## Reaching a wanted strain normal to the plane in W3Mo4 (Fmmm) by adjusting the biaxial strain in the (001) plane

Using CHGNet 0.3.0 in the chgnet package, we search for the biaxial strain in the (001) plane at which the strain normal to the plane of W3Mo4 (Fmmm) equals 2.192 % to within 0.200 %. Here the choice is limited: a run can be performed at -1.6, -0.8, +0.8 and +1.6 %, and at no other setting.

Our first run is made at −0.8 % and returns 1.149 %.

We know that a crystal that is stretched in a plane usually gets thinner across it. With the current value too low, this points us toward −1.6 %, and the run there gives 2.280 %.

This meets the target of 2.192 % within the tolerance, which brings the search to an end.

Between the runs, interpolation puts the point of exactly 2.192 % near −1.538 %.